# Selecting from films with (001) faces for a required ionisation energy

The question here is which of 12 films with (001) faces has an ionisation energy of 4.74 eV, within 0.10 eV. We calculate the ionisation energy for one candidate at a time, using HSE06 in VASP 6.6.1. The crystal structures had been relaxed with PBEsol before these calculations. Earlier calculations provide the band gap of every candidate, as summarized in the following table.

```
candidate     crystal structure                    film  band gap (eV)
AgCl(001)                     –  8 Å, Ag at the surface          2.540
PbTe(001)             rock salt                  16.1 Å          1.171
Hf3S2O4(001)                  –   8 Å, S at the surface          2.644
NaTaO3(001)                Pnma                  10.9 Å          4.415
SnF2(001)              P4_12_12                   8.2 Å          4.643
HfO2(001)                     –   8 Å, O at the surface          5.778
HfTiO4(001)                P2/c                   7.6 Å          3.800
YbH2(001)                  Pnma                   9.8 Å          3.772
SnS2(001)                 Fd-3m                   5.2 Å          2.301
LiAlO2(001)            P4_12_12                  14.1 Å          5.538
BiAsO4(001)              I4_1/a                   8.7 Å          4.029
MnWO4(001)                 P2/c                  10.0 Å          2.655
```

In films with (001) faces, as earlier results show, the ionisation energy is mostly higher when the band gap is larger. This served as our guide in the search.

For SnF2(001), the first candidate, the calculated ionisation energy is 6.41 eV.

To bring the value down, we take AgCl(001), which has a smaller band gap (2.540 eV). This gives 6.26 eV.

Since the value is too high, the next choice is PbTe(001), with a smaller band gap of 1.171 eV. Its result is 4.77 eV.

Since this crystal meets the target, we stop here.